Which strain along [010] under uniaxial stress gives TiTaSiGe (Pmm2) a mean nearest-neighbour distance of 2.6143 Å, within 0.0020 Å, is the question here, and calculations with PET-OMat-S in UPET 0.3.1 settle it. Only the settings -2, -1, 0, +1 and +2 % enter the calculations, so the answer must come from among them.

The search starts at 0 %, where the result is 2.6323 Å. The current result is too high, and stretching a crystal usually moves its atoms apart. The next run therefore uses -2 % and yields 2.6135 Å. With this result inside the tolerance, the search concludes.